### Searching crystals of space group Pmm2 for a crystal with a given longitudinal speed of sound

Our aim is a crystal with a longitudinal speed of sound of 5.58 km/s, within 0.20 km/s, among 14 crystals of space group Pmm2. We calculate candidates one after the other with LDA in VASP.

The table shows the mean nearest-neighbour distance of every candidate, taken from earlier calculations.

\begin{tabular}{lr}
\hline
candidate & mean nearest-neighbour distance (Å) \\
\hline
AlGaIn2Sb3As & 2.61 \\
Al4AsP3 & 2.37 \\
NaLaTi2O6 & 2.06 \\
NiAg5Sn2 & 2.77 \\
LiInTeO & 2.25 \\
Zn2PdRu & 2.59 \\
AlGaIn2Sb2As2 & 2.56 \\
TaNbN2 & 2.20 \\
Cd4Te2SeS & 2.61 \\
WMoN2 & 2.15 \\
Cd4Te3S & 2.65 \\
YSc2InN4 & 2.24 \\
BaSrHfTiO6 & 2.10 \\
AlGaIn2As4 & 2.49 \\
\hline
\end{tabular}

Among crystals of space group Pmm2, a larger mean nearest-neighbour distance mostly goes with a lower longitudinal speed of sound, according to earlier results. The search uses this to pick candidates. The first candidate is AlGaIn2Sb3As, and its longitudinal speed of sound comes out at 4.03 km/s. The result is too low, so we move to a crystal with a smaller mean nearest-neighbour distance: Al4AsP3, with 2.37 Å. It gives 7.28 km/s. By linear estimate from the last two results, the target lies near a mean nearest-neighbour distance of 2.50 Å. The closest remaining candidate, AlGaIn2As4 at 2.49 Å, gives 4.63 km/s. The search ends without a match. The results so far and the rule that guides the search place the wanted crystal at a mean nearest-neighbour distance between 2.37 Å and 2.49 Å, but none of the untried candidates falls in that range. The closest result is that of AlGaIn2As4, at 4.63 km/s.